**Choosing the biaxial strain in the (001) plane at which NaCrP2S7 (C2) attains a required volume per atom**

This section looks for the biaxial strain in the (001) plane at which the volume per atom of NaCrP2S7 (C2) comes to 25.37 Å³ (to within 0.06 Å³). The calculations use PBE in VASP. A run may be requested at -1.2, 0, +1.2 and +2.4 %, but not at any other setting.

We begin at 0 %, which gives 24.91 Å³. The current value is too low. It is known that stretching a crystal usually gives it more volume, so the appropriate next step is +1.2 %, for which the value is 25.35 Å³. Since this is close enough to 25.37 Å³, the search ends at this point.